For Sc3In2N5 (R-3m), we look for the strain along [0001] under uniaxial stress that brings the uniaxial stress to -3.0 GPa, within 0.7 GPa. Each run uses PET-OMAD-S+D3(BJ) in UPET. The settings we can actually compute are -2, -1, +1 and +2 %, and that is the full list.

Running first at +2 %, we get 6.7 GPa.

Right now we are too high. Here the physics helps: more stretching needs more tensile stress. That points us to +1 %, which gives 3.3 GPa.

If we draw a straight line through the last two points, it reaches the target near -0.9 %. We run the closest available setting, -1 %, and get -3.4 GPa.

This one lands close enough to -3.0 GPa, inside the tolerance, and the search ends.